## Finding the strain along [1-100] under uniaxial stress that gives WMoS4 (P-6m2) the wanted minimum direct gap

The goal is a minimum direct gap of 1.461 eV, within 0.009 eV, for WMoS4 (P-6m2). The setting to adjust is the strain along [1-100] under uniaxial stress, and each run uses LDA in ABINIT. Before these calculations, the structures had been relaxed with another method, PBE+D3(BJ). Keep in mind that calculations are possible at -2, -1, 0, +1 and +2 % only.

The first run, at 0 %, gives 1.550 eV. The value is too high. One run alone does not tell the direction, so we try -1 % next and get 1.595 eV.

Next, a linear estimate from the last two runs gives about +2.0 %, so the run is made at +2 %. It gives 1.459 eV. The target of 1.461 eV is now met within the tolerance, and the search is complete.